# Finding the biaxial strain in the (001) plane at which HfTiO4 (P2_12_12) reaches a target band gap

The aim was to find the biaxial strain in the (001) plane that brings the band gap of HfTiO4 (P2_12_12) to 2.63 eV, within a tolerance of 0.01 eV, on the basis of PBE calculations carried out in VASP. Runs can be carried out only at -3, -2, -1 and 0 %, with no intermediate settings.

The first run, at 0 %, gives 2.61 eV. With the first run placed at one end of the range of settings and its result too low, all remaining candidates lie on a single side. Among them, -2 % comes next, and it gives 2.68 eV. From a straight line through the last two points, the target should lie at roughly -0.6 %. The run at -1 %, the nearest setting available, yields 2.66 eV. Between the neighbouring settings -1 % and 0 %, the result passes through the target of 2.63 eV, yet neither of them lies within the tolerance. The setting 0 % comes closest, giving 2.61 eV, and a straight line between the two results reaches the target at about -0.4 %.